Our goal is a crystal with an effective hole mass of 2.411 mₑ, within 0.100 mₑ, among 13 crystals of space group Cm that contain oxygen. With r2SCAN in VASP 6.6.1, we calculate one candidate at a time until we find one. The crystal structures used here had been relaxed beforehand with PBE. The table below lists the band gap of every candidate, taken from earlier calculations.

| candidate | band gap (eV) |
|---|---|
| HfSi2SnO8 | 3.4 |
| MgZnCd4O6 | 0.6 |
| Zn3CdO4 | 0.7 |
| LuAlGaInO6 | 2.8 |
| ZrTi5N4O6 | 2.0 |
| In2GeSnO7 | 2.1 |
| MgZn3Cd2O6 | 1.0 |
| MgZn5O6 | 1.5 |
| MgGeO3 | 0.5 |
| MgBeO2 | 5.0 |
| Ta2O5 | 3.5 |
| MgZn2Cd3O6 | 0.7 |
| Na2LiC3N3O3 | 5.0 |

Since earlier results for crystals of space group Cm that contain oxygen show that those with a larger band gap mostly have a larger effective hole mass, we let the band gap guide our choice.

1. As a first candidate we take HfSi2SnO8, which gives 4.180 mₑ.
2. Too high. A crystal with a smaller band gap should bring us closer, so we try MgZn5O6 with 1.5 eV, which gives 0.695 mₑ.
3. A straight line through the last two results puts the target at a band gap of about 2.4 eV. Of the candidates left, In2GeSnO7 is closest, at 2.1 eV. It gives 2.093 mₑ.
4. That falls short of the target, so we move to LuAlGaInO6, which has a larger band gap of 2.8 eV. The calculation gives 2.463 mₑ.

This crystal is therefore the one we were looking for, and the search ends here.